What we set out to find was the pressure that brought the volume per atom of NbS (NiAs type) to 14.65 Å³ within 0.02 Å³, using LDA calculations in SIESTA. Only the settings 0, 2.5, 5 and 7.5 GPa are admissible for the calculations.

We started at 0 GPa and got 14.98 Å³. Since pressure lowers the volume per atom, and our value was too high, we went to 5 GPa next. It came out at 14.64 Å³.

This was close enough to 14.65 Å³, so no further runs were needed. For exactly 14.65 Å³, interpolating between the runs gave a setting of about 4.85 GPa.